### Screening crystals of space group P1 for a chosen value of the band gap

The question here is which of 16 crystals of space group P1 has a band gap of 1.667 eV, within 0.100 eV. The band gap is calculated for one candidate at a time with PBE in CP2K 2026.2. The table below lists the volume per atom of each candidate, taken from earlier calculations.

| candidate | volume per atom (Å³) |
|---|---|
| In12BiSb2As3P6 | 30.1 |
| TaNbSb2O10 | 12.4 |
| SnPbTeSe | 32.7 |
| Hf2Sn2TeSe2S5 | 26.1 |
| Si2GePbN4O2 | 14.5 |
| Al3Ga2InAs6 | 24.7 |
| Zr3HfSe8 | 24.0 |
| AlGa5Sb2As4 | 26.0 |
| Bi6Sb2AsPCl2O8 | 19.7 |
| AlGa2In3Sb6 | 33.4 |
| HfSiGe2N4O2 | 15.2 |
| CaAlGa3O7 | 13.9 |
| Zr2HfTiO8 | 11.5 |
| GeSnSb4S8 | 29.4 |
| Al3Ga2InSb6 | 31.2 |
| Zn4Si2GeSnN8 | 11.7 |

Among crystals of space group P1, a larger volume per atom has mostly gone with a smaller band gap in earlier results, and the choice of candidates follows this. For GeSnSb4S8, the first candidate, the band gap comes out as 1.189 eV. Since the value is too low, a crystal with a smaller volume per atom is chosen next. This is AlGa5Sb2As4, with 26.0 Å³, and it gives 0.000 eV. Moving away from the target, the result for AlGa5Sb2As4 runs against the rule of thumb, and volume per atom evidently is not all that counts. The search goes on. Next comes Si2GePbN4O2, chosen for its smaller volume per atom of 14.5 Å³ because the last result was too low, and it yields 1.569 eV. Since the result is close enough to the target of 1.667 eV, this is the crystal sought, found after three runs.